We look for the pressure that brings the lattice parameter a of SrCl2 (fluorite) to 6.832 Å, within 0.004 Å, calculating each setting with PBEsol in VASP. The settings available for the runs are 0, 0.5, 1 and 1.5 GPa, and no others.

The search opens with a run at 0.5 GPa, which gives 6.885 Å. Our value is too high, and pressure usually shortens the lattice parameters. The search therefore moves to 1.5 GPa, where we get 6.831 Å. That result is close enough to the target of 6.832 Å, and we stop after two runs. Interpolation between the runs puts the exact value of 6.832 Å at roughly 1.481 GPa.